For SrTiO3 (P6_3/mmc), the aim is an effective hole mass of 1.53 mₑ, within 0.01 mₑ, and the biaxial strain in the (0001) plane needed for it is sought through calculations with PBE in CP2K. Runs could be performed at 0, +1.2, +2.4 and +3.6 % and at no other settings.

The search begins at 0 %, which gives 1.48 mₑ. With the first run placed at the extreme end of the range and its result too low, the search could only move in one direction. +2.4 % was therefore tried next, giving 1.54 mₑ. The result falls within the tolerance, which concluded the search. An interpolation between the runs puts exactly 1.53 mₑ at about +2.00 %.